This section searches for the share of Sn replaced by Al at which Sn (diamond) has a lattice parameter a of 6.463 Å, within 0.008 Å. The runs use PBEsol in the unnamed code. At present, the runs are limited to 0, 3.12, 6.25 and 12.5 %.

A first calculation at 6.25 % yields 6.487 Å. Too high so far. A single point cannot tell which way the value moves, so another run is made at 0 %, giving 6.541 Å.

The last step went the wrong way, so the next run is on the other side, at 12.5 %. It gives 6.447 Å. Neither 6.25 % nor 12.5 % gives a result within the tolerance, even though these neighbouring settings enclose the target of 6.463 Å. The better of the two is 12.5 %, at 6.447 Å. A linear estimate between them puts the target at about 10.0 %.